Setting the band gap of ZnBe5Cd3Hg3S12 (P31m) by variation of biaxial strain in the (0001) plane

Using HSE06@PBE in GPAW 26.7.0, runs on ZnBe5Cd3Hg3S12 (P31m) are made at several values of biaxial strain in the (0001) plane until the band gap comes to 1.50 eV, within 0.02 eV. The geometries were not relaxed in these calculations but taken from an earlier relaxation with r2SCAN. No settings other than -4.5, -3, -1.5 and 0 % could be computed in this series.

Starting at 0 %, the calculation yielded 1.78 eV.

Because the first run was made at the extreme setting and its result was too high, the search can proceed in one direction only. The run at −1.5 % followed and gave 1.66 eV.

A linear estimate from the last two results places the target near −3.5 %. The run at −3 %, the closest setting available, gave 1.51 eV.

This result falls within the accepted tolerance around the target of 1.50 eV. No further setting was tested.